### Strain along [0001] under uniaxial stress required for a given minimum direct gap in ZnTe (P6_422)

The aim is the strain along [0001] under uniaxial stress giving ZnTe (P6_422) a minimum direct gap of 0.75 eV, within 0.01 eV, found by LDA calculations in CP2K 2026.2. Results are available solely for 0, +0.75, +1.5 and +2.25 %.

A first calculation at +0.75 % yields 0.64 eV. This is too low, and the direction is not yet known, so a second run is made at 0 %, giving 0.58 eV. A straight line through the last two runs reaches the target at about +2.12 %, and the nearest available setting, +2.25 %, gives 0.75 eV. As this lies within the tolerance, no further runs are needed. The search took three runs.